We search 13 crystals of three elements for an estimated Vickers hardness of 4.6 GPa, within 0.1 GPa. One candidate is calculated at a time, with GFN1-xTB in tblite. Earlier calculations provide the bulk modulus for all candidates, as listed here.

| candidate | structure | bulk modulus (GPa) |
|---|---|---|
| Al4GaAs5 | Imm2 | 64.6 |
| Si3Ge2Sn | Imm2 | 74.8 |
| Al5As4P | Cm | 68.0 |
| In3AsP2 | Pmn2_1 | 62.4 |
| Ga3InP4 | P3m1 | 71.7 |
| Al4As3P | Cm | 67.8 |
| AlInP2 | P-4m2 | 69.5 |
| In2AsP | Cm | 59.8 |
| Al7As6P | R3 | 68.1 |
| B6PN5 | P31m | 320.5 |
| GaInP2 | R3m | 70.7 |
| Al3AsP2 | P-4m2 | 69.5 |
| Si10GeSn5 | P2 | 65.5 |

In earlier results for crystals of three elements, the bulk modulus and the estimated Vickers hardness mostly rise together. A higher bulk modulus points to a higher estimated Vickers hardness. This guides the search.

We start with In2AsP. It gives 2.9 GPa. Below the target, so we move to a higher bulk modulus. GaInP2 has 70.7 GPa and gives 4.9 GPa. This is too high. So a crystal with a lower bulk modulus is next: Al5As4P, with 68.0 GPa. It gives 4.5 GPa. This crystal is the match. The search took three runs.